Finding the pressure that gives SiC (P3m1) a chosen isotopically pure lattice thermal conductivity at 300 K

At which pressure does the isotopically pure lattice thermal conductivity at 300 K of SiC (P3m1) reach 522 W/(m K), within 6 W/(m K)? This section answers the question with PET-MAD-S 1.6 calculations in UPET 0.3.1. Calculations are available at 0, 2.5, 5 and 7.5 GPa and at no other settings.

We start at 7.5 GPa. This gives 565 W/(m K). The first run used a setting at one end of the range, and its value came out too high. Only settings on one side remain, so the next run uses 5 GPa. It gives 526 W/(m K). With this result close enough to 522 W/(m K), the search ends after two runs.